For WMo4 (C2/m), the share of Mo replaced by Ta required to bring the density of states near the Fermi level to 0.592 states/eV per atom, within 0.004 states/eV per atom, was established by a series of PBE calculations with the unnamed code. Runs can be performed only at the settings 0, 3.57, 6.25 and 12.5 %, and no intermediate values are accessible.

The first calculation, performed at 12.5 %, yielded 0.541 states/eV per atom. The first run was performed at an end of the range of settings and fell short of the target. The remaining candidates therefore lay on one side only, and the calculation was repeated with 3.57 %, giving 0.594 states/eV per atom. Agreement within the tolerance was thereby reached after two runs, and the search was ended. Interpolation between the runs places a value of exactly 0.592 states/eV per atom at about 3.91 %.